Tuning the surface energy of FePt (R-3m) by thickness of a film with (11-20) faces

This section asks which thickness of a film with (11-20) faces gives FePt (R-3m) a surface energy of 1.83 J/m², within 0.01 J/m², and answers it with SevenNet-l3i5 calculations in SevenNet. Calculations can be done at 4, 5.4, 6.7 and 8.1 Å and at no other setting.

A first calculation at 4 Å yields 2.10 J/m². A value that is too high at the outermost setting leaves a single direction open. The search therefore continues with 6.7 Å and obtains 1.95 J/m². Moving in the same direction, since the last step did not go far enough, the next run at 8.1 Å yields 1.83 J/m². This is within the tolerance, and the search ends.